At what pressure is the minimum direct gap of SnPbTeSe (Pmn2_1) equal to 0.984 eV, within 0.010 eV? TASK calculations in GPAW 26.7.0 give the answer. The crystal structures were relaxed beforehand with rev-vdW-DF2. Runs are possible only at the following settings: 0, 1.5, 3 and 6 GPa.

First run: 0 GPa, result 1.195 eV. Starting at the extreme setting left a value that is too high. Every remaining setting lies on one side. The next run uses 1.5 GPa and gives 1.105 eV. By a straight line through the last two points, the target lies at about 3.5 GPa. 3 GPa is the nearest setting and gives 1.059 eV. A straight line through the two latest runs points to about 5.4 GPa. The run at 6 GPa, closest to it, gives 0.982 eV. Close enough to the target. Search finished after four runs.